This search looked for a crystal among 9 crystals with the wurtzite structure whose lattice parameter a was 4.2853 Å to within 0.0400 Å. Each candidate was calculated separately with CHGNet 0.3.0 in the chgnet package. The table below gives the known mean atomic mass of each candidate.

| candidate | mean atomic mass (u) |
|---|---|
| InAs | 94.9 |
| GaAs | 72.3 |
| BAs | 42.9 |
| AlAs | 51.0 |
| WN | 98.9 |
| ZnO | 40.7 |
| SiSn | 73.4 |
| SnC | 65.4 |
| CdTe | 120.0 |

In earlier results for crystals with the wurtzite structure, a larger lattice parameter a was mostly found where the mean atomic mass was higher. This trend guided the search.

1. For the first candidate, BAs, the calculated lattice parameter a was 3.4062 Å.
2. The result was below the target, so the next candidate had a higher mean atomic mass. This was SiSn (73.4 u), which gave 4.2727 Å.

This crystal was within the tolerance of the target, and the search ended after two runs.